For LuTi2BiO6 (P4/mmm), I look for the pressure at which the lattice parameter c comes to 7.79 Å, within 0.01 Å, using LDA in the unnamed code. The available runs cover 0, 2, 4 and 6 GPa, with nothing in between.

I start at 0 GPa and get 7.82 Å.
So far the value comes out too high. I choose 4 GPa next because pressure usually shortens the lattice parameters, and it gives 7.77 Å.
Drawing a straight line through the last two results, I expect the target near 2.4 GPa. I run the nearest available setting, 2 GPa, and get 7.79 Å.
That result is close enough to 7.79 Å, and the search ends after three runs.